Task: among 11 crystals of space group I4/mmm, find one whose formation energy is −0.4264 eV/atom, within 0.0600 eV/atom. The formation energy comes from MACE-MPA-0 calculations in MACE, done one at a time. Previous calculations provide the mean nearest-neighbour distance for all candidates:

| candidate | mean nearest-neighbour distance (Å) |
|---|---|
| HfV2N3 | 2.020 |
| Li2Ta2CdO7 | 2.048 |
| Ti5C2N3 | 2.108 |
| Ta2S5 | 2.330 |
| GeSn3Se4 | 2.942 |
| HoOs2Ge2 | 2.618 |
| MnNi4Cu3 | 2.542 |
| CsMn2P2 | 2.553 |
| Ti2Nb2CN3 | 2.151 |
| Co3Ag | 2.618 |
| Ni2CuIr | 2.557 |

In crystals of space group I4/mmm, as earlier results show, the formation energy mostly rises with the mean nearest-neighbour distance: a larger mean nearest-neighbour distance goes with a higher formation energy. This guides the search.

1. First comes Li2Ta2CdO7, with a formation energy of −2.5091 eV/atom.
2. The value lies below the target, so the next candidate needs a larger mean nearest-neighbour distance. GeSn3Se4, with 2.942 Å, gives −0.3627 eV/atom.
3. Too high. The search moves to a smaller mean nearest-neighbour distance and takes HoOs2Ge2 (2.618 Å). Its result is −0.3853 eV/atom.

This crystal meets the target, which ends the search after three runs.